The problem is to find the biaxial strain in its plane at which the minimum direct gap of WSe2 (single layer) reaches 1.52 eV, within 0.01 eV. Calculations with r2SCAN in VASP are used to answer it. Only the settings -0.5, 0, +0.5 and +1 % may be used for runs. Intermediate values are not accessible.

Starting at 0 %, we obtain 1.64 eV. The value exceeds the target, but one run does not tell us which way to proceed. We therefore try +0.5 %, which gives 1.58 eV.

A linear estimate from the last two results places the target near +1.00 %. We therefore run at +1 %, the nearest setting available, and obtain 1.52 eV. This agrees with the target within the tolerance, and the search concludes.